# Finding a chosen elastic constant C44 among crystals with the Heusler structure that contain tungsten

Which of 11 crystals with the Heusler structure that contain tungsten has an elastic constant C44 of 137.15 GPa, within 3.00 GPa? The elastic constant C44 is calculated for one candidate at a time. The calculations use MACE-MPA-0 in MACE. Earlier calculations give the formation energy of each candidate. The table lists them.

\begin{tabular}{lr}
\hline
candidate & formation energy (eV/atom) \\
\hline
AlCu2W & 0.2459 \\
LiRu2W & -0.0557 \\
AlCo2W & -0.2007 \\
MnW2Si & 0.0915 \\
RuWGe2 & 0.1711 \\
NbWMo2 & -0.1034 \\
AlFe2W & -0.2137 \\
Al2NiW & -0.0303 \\
AlNi2W & -0.1152 \\
V2FeW & -0.0614 \\
Ta2CoW & -0.0655 \\
\hline
\end{tabular}

Earlier results for crystals with the Heusler structure that contain tungsten show a trend. Those with a higher formation energy mostly have a lower elastic constant C44. This guides the choice.

1. The search begins with V2FeW. The elastic constant C44 is 81.09 GPa.
2. The value is too low. The next crystal, AlFe2W, has a lower formation energy: -0.2137 eV/atom. It gives 138.36 GPa.

This crystal meets the target of 137.15 GPa. The search is complete.